Among 15 crystals that contain nitrogen, one with a band gap of 1.8 eV (tolerance 0.1 eV) is sought. Candidates are calculated one by one using WC in FLEUR. The geometries were taken from a previous relaxation with PBE. The table below gives the mean atomic mass of every candidate, known in advance.

| candidate | structure | mean atomic mass (u) |
|---|---|---|
| Zr3HfN4 | P-3m1 | 64 |
| La3Si2N3O4 | Immm | 48 |
| AlBN2 | R3m | 16 |
| KNaPbPN | Pmm2 | 63 |
| YSc2InN4 | I-4m2 | 44 |
| Ta2NbN3 | P-6 | 83 |
| ScAl2Ga2N5 | P1 | 31 |
| Lu2ZrS2N2 | P-6m2 | 76 |
| Ga3AlN4 | P-43m | 37 |
| AlGa3In2N6 | Pm | 46 |
| TiNb2N3 | P2/m | 46 |
| Sc2AlInN4 | P3m1 | 36 |
| MgSnN2 | R3m | 43 |
| TaWCN | Pmm2 | 98 |
| TiGa3N4 | Pm-3m | 39 |

For crystals that contain nitrogen, earlier results link a higher mean atomic mass to a mostly smaller band gap. The next candidate is chosen on that basis. Starting with Zr3HfN4, the calculated band gap is 0.0 eV. Below target. The next candidate, ScAl2Ga2N5, has a lower mean atomic mass of 31 u and returns 1.8 eV. This is the crystal that was looked for, and the search ends.